AlGa2In3AsN5 (P3m1): locating a target mean nearest-neighbour distance as a function of pressure

The pressure required for the mean nearest-neighbour distance of AlGa2In3AsN5 (P3m1) to reach 2.019 Å, within a tolerance of 0.002 Å, is located by a series of PET-OMAD-S+D3(BJ) runs in UPET. The search was confined to the discrete settings 0, 2, 4 and 8 GPa.

The first run, at 2 GPa, gives 2.028 Å.

Because pressure usually brings the atoms closer together and the current value was too high, 8 GPa was chosen for the next run, giving 2.003 Å.

A straight line through the last two runs reaches the target at about 4.2 GPa. The nearest available setting, 4 GPa, gives 2.019 Å.

The search is concluded at 4 GPa, where 2.019 Å meets the target. Three runs were performed in total.